**CoNi2Cu2 (R3m): setting the density by changing the biaxial strain in the (0001) plane**

For CoNi2Cu2 (R3m), the biaxial strain in the (0001) plane is changed until the density is 8.97 g/cm³, within 0.01 g/cm³. All runs are done with EAM in LAMMPS 22 Jul 2025. Only the values -0.5, 0, +0.5 and +1 % can be sampled in the calculations.

At 0 %, the first run gives 8.91 g/cm³. The last value was too low. It is known that stretching a crystal usually lowers its density. This points to -0.5 % as the next setting. The run gave 8.97 g/cm³. This meets the target of 8.97 g/cm³ within the tolerance. The search ends.